Which of 12 films with (10-10) faces has an electron affinity of 1.5 eV, within 0.1 eV? We calculate the electron affinity for one candidate at a time with HSE06@PBE in GPAW. Before the calculations, each structure was relaxed using PBE.

Previous calculations provide the band gap of each candidate. The table lists them.

```
candidate,crystal structure,film,band gap (eV)
Zn3TeS2(10-10),–,"10 Å, Te at the surface",1.609
CdS(10-10),wurtzite,14.6 Å,2.198
Mg3Te2Se(10-10),P6_3mc,3.9 Å,3.404
AlP(10-10),wurtzite,13.5 Å,2.520
Zn2SeS(10-10),P6_3mc,10.3 Å,2.576
Ga5InAs3P3(10-10),P31m,12.0 Å,1.867
SiSn(10-10),wurtzite,"7.4 Å, H-capped",1.573
Al5GaAs6(10-10),P31m,6.1 Å,1.552
SiC(10-10),P6_3mc,"5.4 Å, H-capped",4.209
CsTlI2(10-10),P-3m1,18.0 Å,3.552
ZrSiC2(10-10),P6_3mc,8.8 Å,1.258
HgTe(10-10),P3_121,14.9 Å,1.405
```

Earlier results for films with (10-10) faces suggest a rule. Those with a larger band gap mostly show a smaller electron affinity, and this steers the choice. The search begins with CsTlI2(10-10), which gives 2.5 eV. The value is too high. SiC(10-10), with a larger band gap of 4.209 eV, comes next and gives 1.5 eV. With this result the target of 1.5 eV is met, and the search among the crystals is complete.